The question was which of 16 crystals that contain magnesium had an elastic constant C13 of 45.36 GPa, within 4.00 GPa. I calculated the elastic constant C13 for one candidate at a time with r2SCAN in the unnamed code. Earlier calculations had given the formation energy for every candidate, listed below.

```
candidate           formation energy (eV/atom)
MgGa2Te4 (I-4)                         -0.5990
MgZn5Te5S (P3m1)                       -0.6585
MgCd5SeS5 (P31m)                       -0.9488
Mg5ZnS6 (P4/mmm)                       -1.5227
SrMgSi (P-6m2)                         -0.3200
CsMgBi (P4/nmm)                        -0.6324
MgGaInSe4 (R3m)                        -0.8269
MgBi2O6 (P4_2/mnm)                     -1.3858
MgSnO3 (R-3)                           -2.3093
Mg3Sb2 (P-3m1)                         -0.4936
MgSiN2 (P3m1)                          -0.9947
MgSiO3 (R-3)                           -2.9595
MgCdHgSe3 (P3m1)                       -0.8201
MgZnSn2O6 (R3)                         -2.0160
Mg2AsH (P4/mmm)                        -0.4961
MgAlInO4 (R3m)                         -2.6665
```

Earlier results for crystals that contain magnesium showed that those with a higher formation energy mostly had a lower elastic constant C13, so I used that to guide the choice. My first pick was MgSiN2, with a result of 69.14 GPa. Too high, so I moved to a higher formation energy and tried Mg2AsH, whose formation energy is -0.4961 eV/atom. The result was 12.84 GPa. Joining the last two results with a straight line gave about -0.7841 eV/atom for the formation energy needed. I picked MgCdHgSe3 (-0.8201 eV/atom), the nearest one left, and got 34.76 GPa. A linear estimate from the previous two results put the target at a formation energy near -0.9768 eV/atom. Next was MgCd5SeS5, whose formation energy of -0.9488 eV/atom was the closest left, and it came out at 42.71 GPa. That was within the tolerance of the target, so this crystal was the one I was looking for.